**Picking a crystal with a given minimum direct gap from crystals of three elements**

We are looking for a crystal among 9 crystals of three elements with a minimum direct gap of 2.57 eV, give or take 0.08 eV. Each candidate is calculated in turn with PBEsol in Quantum ESPRESSO 7.5.

The table below lists the formation energy for each candidate, as found in earlier calculations.

| candidate | structure | formation energy (eV/atom) |
|---|---|---|
| Cd4Se3S | P3m1 | −0.5678 |
| B6AsN5 | Cm | −0.6721 |
| Mg3ZnSe4 | P4/mmm | −1.0351 |
| SrZn2As2 | P-3m1 | −0.6520 |
| HfGe3O8 | C2/m | −2.1617 |
| Zr3Ti2O10 | C2/m | −3.2496 |
| MgNb2O6 | P-42_1m | −2.7845 |
| ZrTi3O8 | C222 | −3.2175 |
| Ca5Te4O | I4/mmm | −1.7388 |

In earlier results for crystals of three elements, the crystals with a smaller minimum direct gap were mostly the ones with a higher formation energy, so we use the formation energy to guide the search. We start with ZrTi3O8, which gives 2.26 eV. That is too low, so we pick a crystal with a lower formation energy next: Zr3Ti2O10, whose formation energy is −3.2496 eV/atom. It gives 2.52 eV. This is close enough to the target of 2.57 eV, so the search ends with this crystal after two runs.